To identify a crystal with a minimum direct gap of 2.9 eV (tolerance 0.1 eV) among 8 crystals that contain magnesium, r2SCAN calculations were run in VASP 6.6.1 for one candidate at a time. Values of the formation energy from earlier calculations are given for all candidates in the table that follows.

```
candidate         formation energy (eV/atom)
MgZnO2 (P-6m2)                       −2.2908
RbMgSb (P4/nmm)                      −0.7306
MgPbSeS (P3m1)                       −0.9559
MgCdHg2S4 (Pmm2)                     −0.7038
Mg2TeSe (R3m)                        −1.2360
Mg2SiO4 (Pnma)                       −3.1278
MgPb4Se2S3 (Cm)                      −0.8257
Mg2SeS (P4/mmm)                      −1.5501
```

Candidates were selected using the trend found earlier for crystals that contain magnesium: a higher formation energy mostly came with a smaller minimum direct gap.

1. Starting with RbMgSb, we obtained 1.5 eV.
2. The value was below the target. A crystal with a lower formation energy, Mg2SeS at −1.5501 eV/atom, was calculated next and yielded 2.9 eV.

With this result, the crystal that was looked for had been found.